**Finding a crystal with a chosen minimum direct gap among crystals of space group P3m1**

The goal is to find which of 11 crystals of space group P3m1 has a minimum direct gap of 0.8 eV, within 0.1 eV. The minimum direct gap is calculated with PBEsol+D3 in GPAW, one candidate at a time. The crystal structures had been relaxed with PBE before these calculations. The following table gives the mean atomic mass of each candidate, which is already known.

| candidate | mean atomic mass (u) |
|---|---|
| AlGa5As6 | 69 |
| AlGa5N6 | 38 |
| Zn2CdHgS4 | 72 |
| MgSiN2 | 20 |
| GaAlAs2 | 62 |
| MgZn2HgS4 | 60 |
| AlGa5P6 | 47 |
| Mg8TeSe3S4 | 43 |
| Si4SnC5 | 29 |
| Mg2ZnAsP | 44 |
| Zn2CdTe3 | 104 |

The choice of candidate follows earlier results. For crystals of space group P3m1, the minimum direct gap mostly falls as the mean atomic mass rises. I started with Zn2CdTe3. The calculation gives 0.6 eV. This is too low. The next choice is Zn2CdHgS4, which has a lower mean atomic mass of 72 u. Its result is 0.5 eV. The rule of thumb did not work for Zn2CdHgS4. Its result moved away from the target. Clearly, the mean atomic mass is not the only factor. The search goes on. Since the value is too low, the search moves to a lower mean atomic mass. The next candidate is GaAlAs2, with 62 u. It gives 0.6 eV. Following a linear estimate, the target should lie at a mean atomic mass of about 42 u. No remaining crystal is closer to this than Mg8TeSe3S4, at 43 u. Its result is 1.2 eV. A linear estimate from the last two results gives a mean atomic mass of about 56 u. The closest remaining candidate is MgZn2HgS4, at 60 u. Its result is 0.8 eV. The target of 0.8 eV is met within the tolerance. The search over crystals took five runs.